# Dependence of the electron affinity of CsClO3 (Pmn2_1) on thickness of a film with (100) faces

For CsClO3 (Pmn2_1), we seek the thickness of a film with (100) faces giving an electron affinity of 0.75 eV, with a tolerance of 0.01 eV, from r2SCAN calculations carried out in VASP. The calculations start from structures previously relaxed with PBE. Calculations are available only at 6.6, 9.8, 13.1 and 16.4 Å.

At 13.1 Å, the first calculation yields 0.79 eV. Since the result exceeds the target and the direction of change is not yet known, a second run follows at 9.8 Å, yielding 0.75 eV. The target of 0.75 eV is thus met within the tolerance, and the search stops here.